The mean nearest-neighbour distance of V3Si (Pm-3n) should come to 2.371 Å, within 0.007 Å. The question is which share of V replaced by Cr achieves this. Runs with r2SCAN in VASP 6.6.1 are used to find out. Settings are fixed in advance. They are 0, 16.7, 50, 83.3 and 100 %, and runs are possible at these only.

First run: at 16.7 %, the value is 2.385 Å. The value is above the target. One run does not show which way to go. So a second run is made at 50 %, giving 2.352 Å. The target, 2.371 Å, sits between two neighbouring settings. These are 16.7 % and 50 %. Each result is outside the tolerance. 16.7 % gives the nearer value, 2.385 Å. Interpolating between them gives roughly 31 %.